The target is a density of 6.32 g/cm³ for GeTe (R3m), within 0.01 g/cm³, and the setting to be found is the pressure. All runs use SCAN in VASP 6.6.1. Only the settings 0, 0.5, 1 and 2 GPa can be used for the calculations.

Starting at 0 GPa, the calculation gives 6.24 g/cm³. With the result too low, the choice of the next setting follows from the fact that pressure raises the density. Running 0.5 GPa gives 6.32 g/cm³. That result is close enough to 6.32 g/cm³, and the search stops.